The mean nearest-neighbour distance of LiAg2 (P-62m) should come to 2.730 Å, give or take 0.003 Å. We vary the strain along [1-100] under uniaxial stress and compute the mean nearest-neighbour distance with MACE-MPA-0 in MACE. The search is limited to -3.6, -2.4, -1.2 and 0 %. Runs at other settings are not possible.

We start at 0 %. The result is 2.735 Å. The value so far is too high. Since stretching a crystal usually moves its atoms apart, the next setting is −1.2 %. It gives 2.721 Å. The search ends without a match. The target of 2.730 Å falls between the results for −1.2 % and 0 %, but both miss the tolerance. 0 % comes closest, at 2.735 Å. Linear interpolation gives about −0.4 % for the target.